Using UPET with PET-MAD-S 1.6, we search for the biaxial strain in the (001) plane at which the in-plane stress of Ba2TiSnO6 (P4mm) equals −3.15 GPa, allowing 0.30 GPa. Runs can be performed at -1, -0.5, +0.5 and +1 %, but not at any intermediate setting.

A first run at +1 % gives 3.12 GPa. The result so far is too high. Since more stretching needs more tensile stress, we move to +0.5 %, which gives 1.60 GPa.

The last two runs suggest, on a straight line, a setting of about −1.06 %. We use −1 % and get −3.28 GPa. This matches the target of −3.15 GPa within the tolerance, so the search ends.